### Which pressure brings the Grüneisen parameter of LiGaTe2 (I-42d) to its target value

We have been determining, by calculation with PBEsol in VASP, which pressure gives LiGaTe2 (I-42d) a Grüneisen parameter of 0.55 to within 0.01. Our runs are restricted to 0, 0.5, 1 and 2 GPa, which means any answer must come from among these points.

We began at 0 GPa and obtained 0.62.

After the first run, made at an extreme of the range, came out too high, the direction of the search was fixed, and the following run at 1 GPa produced 0.55. The result matches the target of 0.55 within the tolerance, and with two runs made the search was finished.